### Screening of crystals of three elements for a target elastic constant C11

An elastic constant C11 of 124.70 GPa, within 4.00 GPa, is the target for a search among 10 crystals of three elements. The calculations use PET-OMat-S in UPET, one candidate after another. The following table lists the volume per atom for every candidate, taken from earlier calculations.

| candidate | structure | volume per atom (Å³) |
|---|---|---|
| HgCdSe2 | P-4m2 | 30.4 |
| MgCd2Ag | Heusler | 20.1 |
| MnFeSb | P-62m | 15.8 |
| BaZn2Ga2 | P4/nmm | 22.9 |
| ZrGaAu | half-Heusler | 20.9 |
| Al3NiAg2 | P4/mmm | 15.1 |
| ZnIrP2 | R3m | 19.3 |
| TiTaO4 | P-42_1m | 11.5 |
| LiYS2 | R-3m | 20.4 |
| Sr2MnS4 | I4/mmm | 22.9 |

Earlier results for crystals of three elements show that those with a larger volume per atom mostly have a lower elastic constant C11. This guides the choice among the candidates.

The first candidate is LiYS2, with an elastic constant C11 of 112.45 GPa. To raise the result, a crystal with a smaller volume per atom is taken: ZnIrP2 (19.3 Å³). Its result is 125.05 GPa. With 125.05 GPa, ZnIrP2 meets the target of 124.70 GPa after two runs.